For ScS (rock salt), the share of S replaced by N giving a lattice parameter a of 4.841 Å, within 0.030 Å, is located through PET-OMAD-S calculations in UPET. The available settings are limited to 0, 25, 50, 75 and 100 %. No other values can be run.

Starting at 0 % gives 5.145 Å.

The first run already used a setting at the end of the range, and its value came out too high. That leaves only the settings on one side of it, so the next run uses 50 %. It gives 4.826 Å.

With this result inside the tolerance, the search ends. It took two runs.